**The biaxial strain in the (0001) plane at which ZrHfSe3S (P3m1) reaches a target mean nearest-neighbour distance**

For ZrHfSe3S (P3m1), we search for the biaxial strain in the (0001) plane that gives a mean nearest-neighbour distance of 2.627 Å within 0.001 Å. The calculations use PBE+D3(BJ) in VASP. Only the settings -1.5, -0.75, 0, +0.75 and +1.5 % are open to calculation.

At +1.5 %, the first run yields 2.644 Å.

The current result is too high. It is known that stretching a crystal usually moves its atoms apart. The search accordingly steps to 0 %, where the value becomes 2.632 Å.

A straight line through the last two runs reaches the target at about −0.63 %. The nearest available setting is −0.75 %, and it gives 2.627 Å.

This is close enough to the target of 2.627 Å, which ends the search after three runs.